### A worked search: maximum zone-centre phonon frequency without LO shift across crystals of three elements

In this example we search 11 crystals of three elements for one with a maximum zone-centre phonon frequency without LO shift of 163.76 cm⁻¹, within 20.00 cm⁻¹. Each candidate's maximum zone-centre phonon frequency without LO shift is calculated in turn with LDA in GPAW 26.7.0. Before we start, here is the mean atomic mass of each candidate, which is known in advance.

<table>
<tr><th>candidate</th><th>structure</th><th>mean atomic mass (u)</th></tr>
<tr><td>YNbO4</td><td>P-4m2</td><td>40.97</td></tr>
<tr><td>Cd2SeS</td><td>P-4m2</td><td>83.96</td></tr>
<tr><td>B2PN</td><td>P-6m2</td><td>16.65</td></tr>
<tr><td>Li2AlAg</td><td>F-43m</td><td>37.18</td></tr>
<tr><td>HfAlAu</td><td>half-Heusler</td><td>134.15</td></tr>
<tr><td>Cd2AgAu</td><td>Heusler</td><td>132.41</td></tr>
<tr><td>NiCu2Hg</td><td>P4/mmm</td><td>96.59</td></tr>
<tr><td>AlBAs2</td><td>R3m</td><td>46.91</td></tr>
<tr><td>CaMoS4</td><td>I4_1/a</td><td>44.04</td></tr>
<tr><td>LiPbBi</td><td>half-Heusler</td><td>141.04</td></tr>
<tr><td>MgHg2Te3</td><td>P3m1</td><td>134.71</td></tr>
</table>

We can use earlier results for crystals of three elements here: those with a higher mean atomic mass mostly have a lower maximum zone-centre phonon frequency without LO shift, so this guides the choice.

1. First, CaMoS4: the calculation gives 486.90 cm⁻¹.
2. We are above the target, so we go to NiCu2Hg, whose mean atomic mass is higher at 96.59 u. This gives 232.26 cm⁻¹.
3. The result is above the target, so the next candidate should have a higher mean atomic mass. We choose HfAlAu, with 134.15 u, and get 265.43 cm⁻¹.
4. Against the rule of thumb, HfAlAu takes us further from the target. This shows that mean atomic mass is not the only thing that matters, but we continue. Since the value is too high, we look for a higher mean atomic mass. LiPbBi has 141.04 u, and its result is 171.87 cm⁻¹.

The answer is LiPbBi, with 171.87 cm⁻¹. It took four runs to get there.